The question taken up next concerns Ni (hcp): which biaxial strain in the (10-10) plane gives it a volume per atom of 9.77 Å³, to within 0.02 Å³? It is settled by calculations with LDA in GPAW. Calculations are available at -3, -2, -1 and 0 % and at no other settings.

We begin at 0 %, where the calculation yields 10.06 Å³. It is known that stretching a crystal usually gives it more volume. Given a value that is too high, the search turns to -2 %, where the result is 9.85 Å³. A straight line through the last two runs reaches the target at about -2.8 %. The nearest available setting is -3 %, which gives 9.76 Å³. With this result inside the tolerance, the search stops here, having taken three runs.